Task: find the biaxial strain in the (001) plane at which In2SeS (Pmn2_1) has an in-plane stress of 0.3 GPa (tolerance 0.1 GPa). Method: MACE-MPA-0, in MACE 0.3.16. Given: calculations can be carried out at -1.6, -0.8, +0.8 and +1.6 % and at no intermediate or further setting.

At -1.6 %, the first run gives -0.7 GPa. Result so far: too low. Known relation: more stretching needs more tensile stress. Next setting accordingly: -0.8 %. Value: -0.3 GPa.

A straight line through the last two runs reaches the target at about +0.40 %. The nearest available setting is +0.8 %, which gives 0.3 GPa. This is within the tolerance, and the search ends.